# Biaxial strain in the (001) plane as a means of setting the minimum direct gap of ZnO (rock salt)

Using ABINIT at the RPBE level, we search for the biaxial strain in the (001) plane at which the minimum direct gap of ZnO (rock salt) equals 2.327 eV within 0.009 eV. The crystal structures were relaxed beforehand with PBEsol. The available runs are restricted to settings of -1.6, -0.8, 0, +0.8 and +1.6 %.

A first calculation is made at 0 %, giving 2.481 eV. The first value is above the target, and a single point cannot show the trend. A run at +0.8 % therefore follows, giving 2.399 eV. A straight line through the last two runs reaches the target at approximately +1.50 %. The nearest available setting, +1.6 %, gives 2.322 eV. This value lies within the tolerance, and the search therefore ends after three runs.

The runs described above are listed below in the order in which they were carried out.

```
strain (%)  minimum direct gap (eV)
0                             2.481
0.8                           2.399
1.6                           2.322
```